## Candidates from crystals of the CsCl type with a target maximum zone-centre phonon frequency without LO shift

The aim is to find, among 12 crystals of the CsCl type, one with a maximum zone-centre phonon frequency without LO shift of 160 cm⁻¹, within 4 cm⁻¹. Candidates are calculated one by one with SevenNet-l3i5 in SevenNet. From earlier calculations, the mean nearest-neighbour distance values are as follows.

| candidate | mean nearest-neighbour distance (Å) |
|---|---|
| AlCu | 2.5861 |
| MnHg | 2.8869 |
| NbW | 2.8097 |
| NiPd | 2.5944 |
| AuMo | 2.8187 |
| MgRh | 2.7082 |
| NiMo | 2.5988 |
| AlNi | 2.4996 |
| AlPt | 2.6767 |
| MnNi | 2.5265 |
| MnAg | 2.7750 |
| FeNi | 2.4471 |

Earlier results for crystals of the CsCl type show that those with a larger mean nearest-neighbour distance mostly have a lower maximum zone-centre phonon frequency without LO shift. This guides the choice.

The first candidate is AlCu, with a calculated maximum zone-centre phonon frequency without LO shift of 210 cm⁻¹.

To bring the value down, MgRh is taken next, with a larger mean nearest-neighbour distance of 2.7082 Å. It gives 230 cm⁻¹.

The result for MgRh lies further from the target, although the mean nearest-neighbour distance suggested otherwise. The search continues with this in mind. To bring the value down, MnHg is taken next, with a larger mean nearest-neighbour distance of 2.8869 Å. It gives 80 cm⁻¹.

From the last two points, a linear estimate points to a mean nearest-neighbour distance of roughly 2.7916 Å. MnAg, with 2.7750 Å, is the nearest candidate left. Its result is 161 cm⁻¹.

The target value 160 cm⁻¹ is met by this crystal, and the search stops.